The density of GaIn3As3P (Pm) as a function of biaxial strain in the (100) plane

The aim here is to find the biaxial strain in the (100) plane at which the density of GaIn3As3P (Pm) reaches 5.39 g/cm³, within 0.01 g/cm³. The calculations use PBEsol in VASP 6.6.1. Only the settings -2.4, -1.2, 0, +1.2 and +2.4 % were available for the calculations.

The first run, at -2.4 %, gives 5.46 g/cm³.

The value so far is too high. Since stretching a crystal usually lowers its density, the next setting should lie on the side that corrects this, so we try 0 %, which gives 5.33 g/cm³.

Drawing a straight line through the last two results, we expect the target at about -1.1 %. The nearest setting we can use is -1.2 %. It gives 5.40 g/cm³.

Since the result now agrees with the target within the tolerance, no further runs are needed.